Finding the biaxial strain in the (001) plane at which MnGa4 (Im-3m) attains a chosen density

This section concerns the biaxial strain in the (001) plane needed for the density of MnGa4 (Im-3m) to reach 5.96 g/cm³, within a tolerance of 0.02 g/cm³. I ran PBE calculations in VASP 6.6.1 at successive settings. Calculations can be carried out only at the following settings: 0, +1.2, +2.4 and +3.6 %.

The initial calculation at 0 % resulted in 6.28 g/cm³.

It is known that stretching a crystal usually lowers its density. As my value so far was too high, I moved to +1.2 %, where the calculation gave 6.17 g/cm³.

From a linear estimate through the last two points, the target should lie at roughly +3.5 %. I chose +3.6 % as the nearest available setting, which gave 5.96 g/cm³.

This lies within the tolerance around the target of 5.96 g/cm³, so I ended the search after three runs.